# Finding the strain along [0001] under uniaxial stress that gives Si9Ge (R3m) the wanted uniaxial stress

This page tracks a search: what strain along [0001] under uniaxial stress brings the uniaxial stress of Si9Ge (R3m) to −1.349 GPa, to within 0.300 GPa? The calculations use PBEsol in VASP 6.6.1. Only -1.6, -0.8, +0.8 and +1.6 % are available as settings for the runs.

We begin with −1.6 %, which gives −2.768 GPa. So far the result is too low. We know that more stretching needs more tensile stress, so the next run uses +0.8 % and gives 1.418 GPa. From the last two runs, a linear estimate gives about −0.79 %. The nearest setting we can use is −0.8 %, and it gives −1.357 GPa. This meets the target of −1.349 GPa within the tolerance, which ends the search after three runs.